We go through 10 crystals that contain silicon one at a time, computing the band gap with r2SCAN+D3(BJ) in the unnamed code, until one lands within 0.20 eV of 5.63 eV.

The formation energies of the candidates come from earlier calculations and are listed below.

\begin{tabular}{lr}
\hline
candidate & formation energy (eV/atom) \\
\hline
Ba2SiGeN4 (I-4) & -1.0048 \\
HfTiSi3Ge (C2) & -0.4973 \\
Si3CO8 (C2/m) & -1.9566 \\
Sr2SiGeN4 (I-4) & -1.0936 \\
SiS2 (Ibam) & -0.8291 \\
Hf2SiGeO8 (I-4m2) & -3.1582 \\
TiNbSi3Ge (C2) & -0.5313 \\
Ti3VSi4 (Pmmm) & -0.5250 \\
SiC (zinc blende) & -0.3786 \\
Na2La2Si3O10 (I4/mmm) & -3.0129 \\
\hline
\end{tabular}

For crystals that contain silicon, earlier results link a higher formation energy to a smaller band gap in most cases. That guides which candidate comes next. TiNbSi3Ge goes first, with a band gap of 0.00 eV. Below target, so a lower formation energy is next: Hf2SiGeO8 (-3.1582 eV/atom) gives 5.74 eV. This crystal fits 5.63 eV, so the search closes after two runs.